## Setting the biaxial strain in the (010) plane so that WMo3Te6S2 (Imm2) has the required density

Find the biaxial strain in the (010) plane that brings the density of WMo3Te6S2 (Imm2) to 7.53 g/cm³ within 0.01 g/cm³. Calculations use rev-vdW-DF2 in VASP 6.6.1. The runs are restricted to 0, +0.5, +1 and +1.5 %, and no other settings are available.

At 0 % the result is 7.58 g/cm³.

The current result is too high. Given that stretching a crystal usually lowers its density, +1 % is the sensible next choice, and it yields 7.47 g/cm³.

A linear estimate from the last two runs puts the target near +0.45 %. We take the closest setting, +0.5 %, and obtain 7.53 g/cm³.

The result agrees with the target of 7.53 g/cm³ within the tolerance, so no further runs are needed.

All the runs mentioned so far are given in the table below, in the order of calculation.

```
strain (%)  density (g/cm³)
0                      7.58
1                      7.47
0.5                    7.53
```